The aim is to find which of 8 crystals of three elements has an effective electron mass of 0.26 mₑ, within 0.01 mₑ. The effective electron mass is calculated for one candidate at a time with LDA in CP2K 2026.2. The table below lists the band gap of each candidate as obtained in earlier calculations.

| candidate | structure | band gap (eV) |
|---|---|---|
| In2SeS | R3m | 0.356 |
| ZnCdSe4 | P2_1/c | 0.516 |
| K5Na3S4 | P-43m | 2.329 |
| Si4PbC5 | I-4 | 1.825 |
| Si3PbC4 | P3m1 | 0.785 |
| In3Se2S | Cm | 0.336 |
| Ga3AsP2 | P3m1 | 1.153 |
| Mg3ZnTe4 | Cm | 1.636 |

In selecting candidates, use was made of the observation that crystals of three elements with a larger band gap mostly have a larger effective electron mass, according to earlier results. K5Na3S4 is calculated first and gives 0.33 mₑ. Since the result is too high, Si4PbC5 is chosen next for its smaller band gap of 1.825 eV. Its calculated value is 0.31 mₑ. A linear estimate based on the two most recent results suggests a band gap near 0.565 eV. Calculated next is ZnCdSe4, the nearest remaining at 0.516 eV, giving 0.26 mₑ. As the result lies within the tolerance, the search ended with this crystal.